# Biaxial strain in the (0001) plane needed for Na3LiS4 (P-3m1) to reach a target minimum direct gap

For Na3LiS4 (P-3m1), the biaxial strain in the (0001) plane was sought at which the minimum direct gap equalled 2.430 eV to within 0.010 eV. All runs used HSE06@PBE in GPAW 26.7.0. The structures were not relaxed in these runs. They had been relaxed earlier with LDA. The available runs covered -2.4, -1.2, 0, +1.2 and +2.4 %, and nothing in between or beyond.

The first run, at −2.4 %, gave 2.271 eV.
The search started from an end setting, where the value was found to be too low. This left settings on one side only. −1.2 % followed and yielded 2.353 eV.
A linear estimate from the last two results put the target at about −0.1 %. The run was made at 0 %, the closest setting, and gave 2.426 eV.
This satisfied the target value, 2.430 eV, within the tolerance. The search was stopped after three runs.

A complete log of the runs, in order of execution, follows.

```json
[
  {"strain (%)": -2.4, "minimum direct gap (eV)": 2.271},
  {"strain (%)": -1.2, "minimum direct gap (eV)": 2.353},
  {"strain (%)": 0, "minimum direct gap (eV)": 2.426}
]
```